### Identification of a crystal of prescribed shear modulus among crystals that contain tin

To find which of 11 crystals that contain tin has a shear modulus of 45.99 GPa within 1.00 GPa, calculations with PET-MAD-S 1.6 in UPET 0.3.1 were carried out candidate by candidate. Earlier calculations have provided the volume per atom for each candidate. These values are given below.

| candidate | structure | volume per atom (Å³) |
|---|---|---|
| GeSn2Pb | R3m | 33.96 |
| LiSn2As2 | R-3m | 23.54 |
| Si3GeSn2 | Imm2 | 25.15 |
| Nb2VSn | Ama2 | 17.50 |
| Ge7Sn | P3m1 | 24.57 |
| Si12Ge3Sn | Cm | 21.42 |
| MgSn2Sb2 | R-3m | 28.50 |
| Si2Ge3Sn2C | R3m | 21.61 |
| GeSnS2 | P4/mmm | 22.45 |
| SiSn3Pb | R3m | 33.28 |
| Si2Ge4SnPb | Pm | 25.71 |

For crystals that contain tin, earlier results indicate that the shear modulus is mostly lower where the volume per atom is larger. This was taken into account when the candidates were chosen.

1. The calculation for GeSn2Pb, taken first, gave 18.12 GPa.
2. Too low a result led to the choice of a crystal with a smaller volume per atom, namely GeSnS2 (22.45 Å³), which yielded 30.26 GPa.
3. As the value fell short of the target, Nb2VSn, whose volume per atom is smaller at 17.50 Å³, was calculated next and gave 50.07 GPa.
4. Too high a result led to the choice of a crystal with a larger volume per atom, namely Si12Ge3Sn (21.42 Å³), which yielded 49.38 GPa.
5. The target having been exceeded, Si2Ge3Sn2C was chosen for its larger volume per atom of 21.61 Å³. Its calculation gave 42.05 GPa.

The search was concluded without a match. On the basis of the results obtained and the rule by which the search was guided, the sought crystal would be expected to have a volume per atom between 21.42 Å³ and 21.61 Å³, but none of the remaining untried candidates falls in that range. The closest value found was that of Si12Ge3Sn, at 49.38 GPa.